## Finding the biaxial strain in the (110) plane that gives PbF2 (fluorite) a chosen static permittivity

We want to find the biaxial strain in the (110) plane at which PbF2 (fluorite) has a static permittivity of 25.0, within 0.2. To find it, we use calculations with PBEsol, carried out in VASP. Calculations are available only at the following settings: -1.6, -0.8, 0 and +0.8 %.

The first run, at 0 %, gives 27.4. The result is too high, but one run says nothing about the direction. A second run at −1.6 % gives 24.9. The result lies within the tolerance, so no further runs are needed.